At which pressure does the lattice parameter a of HfTa2SiC2 (P-3m1) come to 3.176 Å, within 0.003 Å? The search answers this with r2SCAN calculations in GPAW 26.7.0. Calculations are available only at 0, 2.5, 5 and 10 GPa.

A first calculation at 5 GPa yields 3.150 Å. A result that is too low calls for a change of setting. The change is chosen because pressure usually shortens the lattice parameters. 2.5 GPa is taken next. It yields 3.162 Å. The last two runs define a straight line. It meets the target at about -0.4 GPa. The next run is at 0 GPa, the nearest available setting, and gives 3.176 Å. The result matches the target of 3.176 Å within the tolerance. No further run is needed.